This search looks among 8 crystals that contain boron for a band gap of 2.7 eV, within 0.1 eV, calculating one candidate at a time with PBE in Quantum ESPRESSO 7.5. Each candidate's mean atomic mass is known beforehand and shown in the table below.

| candidate | structure | mean atomic mass (u) |
|---|---|---|
| BaSrLi8B4O12 | Cmmm | 20 |
| VB | rock salt | 31 |
| AlGa2B3N6 | P3m1 | 24 |
| CrFeCoMo3B4 | Pm | 50 |
| InB3N4 | P-6m2 | 25 |
| B3SbP2 | P3m1 | 36 |
| BSbN2 | P3m1 | 40 |
| BC2N | P222_1 | 12 |

Earlier results for crystals that contain boron show that those with a higher mean atomic mass mostly have a smaller band gap, and this guides the choice.

1. The first candidate is BSbN2, with a band gap of 0.0 eV.
2. Too low. Next comes BaSrLi8B4O12, whose mean atomic mass is lower at 20 u, and it gives 4.1 eV.
3. A straight line through the last two results puts the target at a mean atomic mass of about 27 u. Of those left, InB3N4 comes nearest (25 u), and it gives 0.2 eV.
4. Drawing a straight line through the last two results points to a mean atomic mass of about 22 u. AlGa2B3N6, with 24 u, is nearest among those left and gives 2.7 eV.

That value lies within the tolerance, and the search among crystals ends here after four runs.